The question here is which of 10 crystals that contain silicon reaches a minimum direct gap of 6.38 eV, give or take 0.20 eV. We calculated the minimum direct gap one candidate at a time, using PBE0 in VASP. For the crystal structures we relied on a previous relaxation done with r2SCAN.

Here is the mean atomic mass of each candidate, which is known before the search starts.

\begin{tabular}{lrr}
\hline
candidate & structure & mean atomic mass (u) \\
\hline
ZrSiC2 & P3m1 & 35.8 \\
HfTi2SiO8 & Pm & 35.9 \\
Si3GeO8 & C2/m & 23.7 \\
WMo2Si6 & C222 & 60.5 \\
HfSi2GeO8 & P3m1 & 36.3 \\
SiGe & zinc blende & 50.4 \\
TiSiO4 & P2 & 23.3 \\
SiC & P6\_3mc & 20.0 \\
SiGe & P-6m2 & 50.4 \\
SiGeO4 & P312 & 27.5 \\
\hline
\end{tabular}

For crystals that contain silicon, a higher mean atomic mass usually goes along with a smaller minimum direct gap, based on earlier results. This helped us choose the next candidate.

The first candidate is ZrSiC2, and its minimum direct gap comes out as 2.17 eV.

The result is too low. TiSiO4, with a mean atomic mass of 23.3 u, is a candidate with a lower mean atomic mass, and it gives 6.50 eV.

The result for TiSiO4, 6.50 eV, is within the tolerance, so TiSiO4 is our answer. The search took two runs.